The question here is which shear strain between [001] and [110] brings the band gap of Li3Sb (Fm-3m) to 0.67 eV within 0.01 eV, and we address it with PBEsol in VASP. Runs were possible at 0, +1.8, +3.6 and +5.4 % and at no other settings, which limits the question to these points.

We begin at 0 %, which yields 0.71 eV. With the first run at a limit of the range and its value too high, the search could move in one direction only. It turned next to +3.6 %, and the result was 0.61 eV. Drawing a straight line through the last two results places the target near +1.4 %. The run at +1.8 %, the nearest possible setting, gives 0.67 eV. The result falls within the tolerance, which ends the search after three runs.